I looked for a crystal with an ionisation energy of 3.398 eV, within 0.080 eV, among 13 films with (110) faces, working through them one at a time with r2SCAN in GPAW 26.7.0. The table below lists the band gap of each candidate, taken from earlier calculations.

```json
[
  {"candidate": "CuInS2(110)", "crystal structure": "I-42d", "film": "5.8 Å", "band gap (eV)": 1.195},
  {"candidate": "LiMgAs(110)", "crystal structure": "half-Heusler", "film": "4.4 Å", "band gap (eV)": 2.004},
  {"candidate": "CuCl(110)", "crystal structure": "zinc blende", "film": "5.6 Å", "band gap (eV)": 1.762},
  {"candidate": "Cd3TeSe2(110)", "crystal structure": "Cmc2_1", "film": "13.0 Å", "band gap (eV)": 1.622},
  {"candidate": "ZnSiP2(110)", "crystal structure": "I-42d", "film": "9.5 Å", "band gap (eV)": 1.208},
  {"candidate": "LiI(110)", "crystal structure": "rock salt", "film": "6.4 Å", "band gap (eV)": 3.836},
  {"candidate": "ZnSnSb2(110)", "crystal structure": "I-42d", "film": "4.4 Å", "band gap (eV)": 0.678},
  {"candidate": "Pb2TeSe(110)", "crystal structure": "P4mm", "film": "12.7 Å", "band gap (eV)": 1.072},
  {"candidate": "BeSiAs2(110)", "crystal structure": "I-42d", "film": "7.5 Å", "band gap (eV)": 0.750},
  {"candidate": "MgSe(110)", "crystal structure": "zinc blende", "film": "4.2 Å", "band gap (eV)": 3.721},
  {"candidate": "HfSnO4(110)", "crystal structure": "I4_1md", "film": "4.8 Å", "band gap (eV)": 2.969},
  {"candidate": "SiC(110)", "crystal structure": "zinc blende", "film": "4.6 Å, H-capped", "band gap (eV)": 3.126},
  {"candidate": "Na3Sb(110)", "crystal structure": "Fm-3m", "film": "10.7 Å", "band gap (eV)": 0.670}
]
```

Since earlier results for films with (110) faces show that a larger band gap mostly comes with a higher ionisation energy, I let this guide the choice.

To begin with I took ZnSnSb2(110), which gave 4.991 eV. That is too high, so next I took a crystal with a smaller band gap: Na3Sb(110), whose band gap is 0.670 eV. It gave 3.352 eV. That matches 3.398 eV, so this crystal is the one the search was after.